I wanted to find which of 9 crystals of space group Pmn2_1 that contain oxygen has a transverse speed of sound of 2.8 km/s, within 0.1 km/s, calculating the transverse speed of sound for one candidate at a time with PET-OMAD-S in UPET 0.3.1. Below, each candidate is shown with its mean atomic mass, known in advance.

| candidate | mean atomic mass (u) |
|---|---|
| Li3BiO4 | 36.7 |
| GaHO2 | 25.7 |
| MgCdGe2O6 | 37.8 |
| AlHO2 | 15.0 |
| Li3SbO4 | 25.8 |
| InHO2 | 37.0 |
| TiWO5 | 44.5 |
| YHO2 | 30.5 |
| LuHO2 | 52.0 |

Earlier results for crystals of space group Pmn2_1 that contain oxygen show that those with a higher mean atomic mass mostly have a lower transverse speed of sound. I use this to guide the choice.

1. I began with TiWO5, whose transverse speed of sound I calculated as 3.0 km/s.
2. Since the value exceeds the target, I took LuHO2, whose mean atomic mass is higher at 52.0 u. The result was 2.7 km/s.

That matches the target of 2.8 km/s within the tolerance, so this is the crystal I was after.